Which of 14 crystals that contain magnesium has a density of 2.65 g/cm³ within 0.10 g/cm³? To answer this, candidates were calculated one after another using r2SCAN as implemented in VASP. For all candidates, the mean atomic mass is available beforehand, as listed below.

| candidate | structure | mean atomic mass (u) |
|---|---|---|
| MgPbTeSe | P3m1 | 110 |
| MgZrO3 | R3c | 33 |
| Mg3Zn2Cd3S8 | C2/m | 50 |
| Mg2Zn2Te3S | Pmm2 | 74 |
| Mg2ZnSi2GeP6 | Cm | 36 |
| Mg4Zn3O7 | R3m | 29 |
| MgHg2Te3 | P3m1 | 135 |
| MgCd2 | cubic Laves | 83 |
| Mg3Hg2Te5 | I-4m2 | 111 |
| Mg2SeS | R-3m | 40 |
| MgPbSeS | P3m1 | 86 |
| Mg6CdTe4Se3 | R3m | 72 |
| Mg6AuSb | Amm2 | 58 |
| Mg2C3 | C2/m | 17 |

The choice of the next candidate draws on earlier results for crystals that contain magnesium, in which a higher mean atomic mass was mostly accompanied by a higher density.

1. The first candidate is Mg4Zn3O7, for which the density comes out at 5.08 g/cm³.
2. This is too high, so a crystal with a lower mean atomic mass was chosen next: Mg2C3, with a mean atomic mass of 17 u. It gives 2.60 g/cm³.

This crystal meets the requirement, and no further candidates were examined.